### A crystal with a chosen bulk modulus among crystals that contain hafnium

Among 14 crystals that contain hafnium, we look for one with a bulk modulus of 186.36 GPa, within 8.00 GPa. Each candidate is calculated in turn with MACE-MPA-0 in MACE 0.3.16.

The table lists the volume per atom of every candidate, taken from earlier calculations.

```
candidate    structure  volume per atom (Å³)
Hf2Ta3MoC6          Cm                 11.48
HfTa3Si3Ge          Pm                 15.91
Sr3HfSnO7         I4mm                 14.81
ScHf2NbO8         Cmm2                 12.53
HfV2CN2           P3m1                  9.83
HfMo3N4           C2/m                 10.64
Ba2HfNbO6         R-3m                 14.64
Zr2Hf2NbO10       R-3m                 11.05
Zr2HfS3            R32                 17.50
Ba3ZrHf2O9      P4/mmm                 15.06
SrHfNi4Si4        C2/m                 15.01
Hf4TiC5           Immm                 12.19
Sc2Hf3BC4          R3m                 13.15
HfNbGe2O8         P422                 10.26
```

Within crystals that contain hafnium, earlier results link a larger volume per atom to a lower bulk modulus in most cases. This points the search to the next candidate.

Starting with Zr2HfS3, we obtain a bulk modulus of 178.02 GPa.

Too low. The next candidate should have a smaller volume per atom, so we take HfTa3Si3Ge (15.91 Å³). Its result is 178.08 GPa.

To raise the result, we choose Ba3ZrHf2O9, whose volume per atom of 15.06 Å³ is smaller. The calculation gives 156.04 GPa.

Contrary to the expectation from its volume per atom, Ba3ZrHf2O9 is further from the target. We continue with this in mind. Since the value falls short of the target, Ba2HfNbO6 follows, with a smaller volume per atom of 14.64 Å³. It yields 156.60 GPa.

The result is below the target. We turn to Sc2Hf3BC4, whose volume per atom is smaller at 13.15 Å³, and obtain 186.24 GPa.

The search stops here, since this crystal meets the requirement. It took five runs.